The target was a volume per atom of 9.838 Å³, within 0.010 Å³, for HfB2 (P6/mmm), to be reached by choosing the strain along [0001] under uniaxial stress. The calculations were done with optB88-vdW in CP2K 2026.2. Runs were possible only at -1.6, -0.8, 0, +0.8 and +1.6 %.

The search began at 0 %, which gave 9.934 Å³. The value so far was too high. Since stretching a crystal usually gives it more volume, the next run used -1.6 %, which gave 9.835 Å³. This met the target within the tolerance. In all, two runs were made. Interpolated between the runs, the setting for exactly 9.838 Å³ was about -1.552 %.